At which share of Ag replaced by Na does the Grüneisen parameter of AgCl (rock salt) reach 2.319, within 0.003? We answer this with calculations using PBEsol in VASP 6.6.1. Runs can be done at 0, 25, 50 and 100 %, and at no other setting.

At 50 %, the first run gives 2.250. The result is too low, and one point does not give a direction. A second run at 25 % gives 2.312.

That was a step in the right direction, though not far enough. At 0 %, further on, the result is 2.320. The run at 0 % gives 2.320 and meets the target. In total, three runs were made.